My question here is simple: what pressure brings the band gap of Zn2TeSe (P-4m2) to 2.00 eV, give or take 0.01 eV? To find out, I ran LAK calculations in VASP. I used crystal structures that had already been relaxed with PBEsol. Only the following settings could be computed: 0, 2, 4 and 6 GPa.

My first run, at 6 GPa, gives 2.04 eV. At the edge of the available range, the first setting gives a value above the target. The search is thus restricted to one side. Setting 4 GPa is tried next and yields 2.00 eV. That is close enough to the target of 2.00 eV, so the search ends after two runs.